At which pressure does SiH9C3Cl (P2_1/m) reach a lattice parameter a of 6.0222 Å, to within 0.0100 Å? This is settled by rVV10 calculations run in the unnamed code. Of all possible settings, only 0, 0.5, 1 and 1.5 GPa can be used in a run.

First run at 0 GPa: 6.1196 Å. Because pressure usually shortens the lattice parameters, a value that is too high means stepping toward 1 GPa. Result: 5.9562 Å. From the last two runs, a linear estimate gives roughly 0.60 GPa. The closest setting that can be run is 0.5 GPa, and it yields 6.0268 Å. That is within tolerance, so the search stops here.